The task: find one of 14 crystals of three elements whose mean nearest-neighbour distance is 2.4981 Å, within 0.0300 Å. We calculate candidates one by one with r2SCAN+rVV10+SOC in the unnamed plane-wave code. The table gives the known mean atomic mass of each candidate.

| candidate | mean atomic mass (u) |
|---|---|
| Sc2GeTe4 (R3m) | 96.13 |
| Ti3C2N (I4/mmm) | 30.27 |
| Cd2TeSe (P3m1) | 107.85 |
| AgPd2Sn (P-6m2) | 109.86 |
| TlAsF6 (R-3) | 49.16 |
| Ga3InS4 (P3m1) | 56.53 |
| NiIrSi2 (Pmm2) | 76.77 |
| Hf3C2N (I4/mmm) | 95.58 |
| Ga3InSe4 (P3m1) | 79.98 |
| Ta2NbP3 (Amm2) | 91.29 |
| Ga3InTe4 (P3m1) | 104.30 |
| Bi2Te2S (R-3m) | 141.04 |
| ZrTaN (P4/nmm) | 95.39 |
| Zn4PbTe5 (R3m) | 110.67 |

For crystals of three elements, earlier results link the two properties: when the mean atomic mass is higher, the mean nearest-neighbour distance is mostly larger. We choose candidates with this in mind. The first candidate is NiIrSi2. Its mean nearest-neighbour distance comes out as 2.3523 Å. Below the target. Next comes Ta2NbP3, with a higher mean atomic mass of 91.29 u. It gives 2.5293 Å. The result lies above the target. The next candidate needs a lower mean atomic mass. We take Ga3InSe4 (79.98 u) and get 2.4968 Å. This crystal meets the target. No further calculation is needed.